The target was a Debye temperature of 264.60 K, within 7.00 K, and the candidates were 8 crystals that contain strontium. I calculated them one at a time with PET-OMAD-S in UPET.

Values of mean nearest-neighbour distance for all candidates were available from earlier calculations, as follows:

| candidate | structure | mean nearest-neighbour distance (Å) |
|---|---|---|
| Sr3PbS4 | Pm-3m | 2.9779 |
| SrLi3 | Fm-3m | 3.3578 |
| SrAgO2 | P4/mmm | 2.2317 |
| BaSr2Al3Ge3H3 | R3 | 2.1303 |
| SrCu2O2 | I4_1/amd | 1.9493 |
| SrGa3Pt | I4mm | 2.6446 |
| SrAg | P4/mmm | 3.3271 |
| Sr3PbO | Pm-3m | 2.7700 |

Earlier results for crystals that contain strontium showed that those with a larger mean nearest-neighbour distance mostly had a lower Debye temperature, so I used that to guide the choice.

I started with SrAg, which gave 185.98 K. Since the value was too low, I went for Sr3PbO, with a smaller mean nearest-neighbour distance of 2.7700 Å. It came out at 269.25 K. That matched the target of 264.60 K within the tolerance, which made this crystal the answer.